This part of the data set looks for a crystal among 8 crystals of four elements whose effective electron mass is 0.51 mₑ, to within 0.02 mₑ. Candidates are calculated one after the other with LDA in Quantum ESPRESSO 7.5. Structural relaxation was done in a separate, earlier step with rev-vdW-DF2, and the values here were computed on the resulting structures. For each candidate, the band gap is already available from earlier calculations and is collected in the table that follows.

```
candidate   structure  band gap (eV)
Mo4Te3Se4S         Pm           0.60
Ge4TeSe2S          Pm           0.50
VPb3PO8           R3m           3.02
Sr2Pb2SO3        Fmm2           0.58
Mo2TeSe2S        P3m1           0.56
Sn4AsClF4          Cm           0.43
TaPb3PO8          R3m           2.72
Ge2BiSbTe5       P3m1           0.37
```

Since earlier results for crystals of four elements show that those with a larger band gap mostly also have a larger effective electron mass, the band gap served as a guide in choosing the next candidate.

1. The search begins with Mo2TeSe2S, and the calculation gives 0.69 mₑ.
2. The result is too high. A crystal with a smaller band gap is chosen next, namely Ge2BiSbTe5, with 0.37 eV, and the calculation gives 0.11 mₑ.
3. Drawing a straight line through the two most recent results places the target near a band gap of 0.50 eV. The nearest remaining candidate is Ge4TeSe2S (0.50 eV), which yields 0.25 mₑ.

The search therefore closed without finding a suitable crystal. Both the rule that guided it and the values obtained so far suggest a band gap between 0.50 eV and 0.56 eV, yet none of the candidates still untried lies within those bounds. The value for Mo2TeSe2S, 0.69 mₑ, was the closest one reached.